### Films with (010) faces: selecting by surface energy

Which of these 9 films with (010) faces has a surface energy of 0.99 J/m², within 0.07 J/m²? Each candidate is calculated in turn, with PET-OMAD-S+D3(BJ) in UPET.

From earlier calculations, the mean nearest-neighbour distance is known for every candidate. It is listed below.

| candidate | crystal structure | film | mean nearest-neighbour distance (Å) |
|---|---|---|---|
| ZnCd3Se4(010) | Cm | 8.4 Å | 2.49 |
| Al2Ga4Sb3As3(010) | Cm | 12.5 Å | 2.49 |
| Mg3ZnO4(010) | C2/m | 7.5 Å | 2.03 |
| Al4SbAsP2(010) | Cm | 6.1 Å | 2.39 |
| GaIn2AsP2(010) | Imm2 | 8.2 Å | 2.46 |
| InAlN2(010) | Pna2_1 | 10.0 Å | 1.91 |
| ZnCdSe2(010) | Cm | 8.3 Å | 2.44 |
| ZnCd3HgTe5(010) | Cm | 9.1 Å | 2.69 |
| Al3SbAsP(010) | Cm | 8.2 Å | 2.40 |

Among films with (010) faces, earlier results link the two properties. When the mean nearest-neighbour distance is larger, the surface energy is mostly lower. The choice follows this.

InAlN2(010) is calculated first. It gives 2.26 J/m².

Since the result is too high, the next candidate has a larger mean nearest-neighbour distance. This is Al3SbAsP(010), with 2.40 Å. Its result: 1.00 J/m².

This crystal matches the target 0.99 J/m². The search stops after two runs.